**Screening crystals of space group P3m1 to match a target minimum direct gap**

Which of 15 crystals of space group P3m1 had a minimum direct gap of 3.1 eV, within 0.1 eV? To find out, we calculated the minimum direct gap of one candidate at a time, using WC in GPAW 26.7.0. As a first step, done beforehand, the crystal structures had been relaxed with PBEsol.

The table below lists the mean atomic mass of each candidate, which was already known before the search.

| candidate | mean atomic mass (u) |
|---|---|
| AlGa5As6 | 68.8 |
| GaInP2 | 61.6 |
| Al2BSbP2 | 41.4 |
| Al2GaP3 | 36.1 |
| Zn3Cd3SeS5 | 64.4 |
| AlInP2 | 50.9 |
| TiSiC2 | 25.0 |
| AlGaBP3 | 33.4 |
| AlGaIn2N4 | 47.8 |
| Si7GeC8 | 22.8 |
| Zn5PbTe5Se | 104.3 |
| ZnPb2Se3 | 119.4 |
| Cd2HgS3 | 86.9 |
| Si5SnC6 | 27.6 |
| Ga2AsP | 61.3 |

Our choice was guided by earlier results for crystals of space group P3m1. In those, a higher mean atomic mass had mostly come with a smaller minimum direct gap.

We began with AlGa5As6 and obtained a minimum direct gap of 0.5 eV. Too low. We moved to a crystal with a lower mean atomic mass and chose Si7GeC8, at 22.8 u. Its result was 3.3 eV. A straight line through the last two results gave about 26.1 u for the mean atomic mass we needed. The closest candidate still available was TiSiC2, at 25.0 u, and it gave 1.0 eV. This search did not find a crystal, and it is worth seeing why it stopped. The results so far, read through the search rule, placed the wanted mean atomic mass between 22.8 u and 25.0 u, and no untried candidate lay in that range. The closest one was Si7GeC8, with 3.3 eV. In total the search took three runs.